PET-MAD-S 1.6 calculations in UPET 0.3.1 are run one candidate at a time to find which of 14 crystals of four elements has a maximum zone-centre phonon frequency without LO shift of 328 cm⁻¹, within 20 cm⁻¹. Below, the known mean atomic mass is given for each candidate.

| candidate | structure | mean atomic mass (u) |
|---|---|---|
| Al3GaSb3N | Cm | 66.24 |
| Mg2Sn2Te3S | Pmmm | 87.61 |
| CuGeAsSe | R3m | 72.52 |
| Y2MgGeS6 | P-6m2 | 46.71 |
| CuAgAu2Sn2 | Immm | 133.80 |
| WMoAsP3 | Cm | 74.61 |
| Al3Ga2As3N2 | R3m | 47.32 |
| Al2GaSbAs2 | P3m1 | 65.88 |
| SnBN2Cl | I-4m2 | 38.60 |
| Zr2SbAs3S12 | Pm | 50.76 |
| Cd2HgTe2S | P3m1 | 118.78 |
| Na6WSnO8 | P2 | 35.53 |
| TaNb3As2P2 | Pmm2 | 83.93 |
| Zn5TeSe2S2 | I4mm | 67.66 |

In earlier results for crystals of four elements, crystals with a higher mean atomic mass mostly show a lower maximum zone-centre phonon frequency without LO shift, and the candidates are chosen accordingly.

Al3Ga2As3N2 is the first candidate. Its maximum zone-centre phonon frequency without LO shift is 715 cm⁻¹. WMoAsP3 follows, as its mean atomic mass of 74.61 u is higher and the last result was too high. The result is 452 cm⁻¹. From a linear estimate through the last two results, the target lies near a mean atomic mass of 87.48 u. The closest remaining candidate is Mg2Sn2Te3S, at 87.61 u, giving 238 cm⁻¹. Using a straight line through the last two results, the target mean atomic mass is about 82.14 u. Among the remaining candidates TaNb3As2P2 is closest, at 83.93 u, and yields 348 cm⁻¹. After four runs, the search ends with TaNb3As2P2, whose result of 348 cm⁻¹ meets the target of 328 cm⁻¹.